Matching a target longitudinal speed of sound among crystals of three elements

The target was a longitudinal speed of sound of 8.4 km/s, within 0.2 km/s, among 16 crystals of three elements. Each candidate was calculated separately with PBEsol in Quantum ESPRESSO 7.5. Before the search, the mean nearest-neighbour distance of each candidate was known from earlier calculations. The values were these.

\begin{tabular}{lr}
\hline
candidate & mean nearest-neighbour distance (Å) \\
\hline
Al4As3P (R3m) & 2.42 \\
NbCoSb (half-Heusler) & 2.56 \\
Si4PbC5 (I-4) & 1.92 \\
Na8S3O (Pm-3m) & 2.63 \\
NbRuSb (half-Heusler) & 2.65 \\
MgPb2S3 (Immm) & 2.73 \\
Li2AlAg (F-43m) & 2.70 \\
MgHgTe2 (P-4m2) & 2.80 \\
AlCuGe (half-Heusler) & 2.52 \\
Ba3MgO4 (Pm-3m) & 2.67 \\
HfNbC2 (P4/mmm) & 2.26 \\
RbLiS (P4/nmm) & 2.78 \\
BaMg3O4 (Pm-3m) & 2.39 \\
ScInN2 (C2/m) & 2.24 \\
Cd4Se3S (P3m1) & 2.59 \\
VCoSi (half-Heusler) & 2.32 \\
\hline
\end{tabular}

The choice of candidates followed earlier results for crystals of three elements, in which a larger mean nearest-neighbour distance mostly came with a lower longitudinal speed of sound.

The first candidate, VCoSi, gave a longitudinal speed of sound of 7.8 km/s.

This was too low, so a crystal with a smaller mean nearest-neighbour distance came next: ScInN2, with 2.24 Å. It gave 7.3 km/s.

The result for ScInN2 moved away from the target, against the rule of thumb, so the mean nearest-neighbour distance was not all that counted. The search went on. A result that low called for a smaller mean nearest-neighbour distance. The next candidate, Si4PbC5, with a mean nearest-neighbour distance of 1.92 Å, gave 8.5 km/s.

This crystal met the tolerance, and the search stopped after three runs.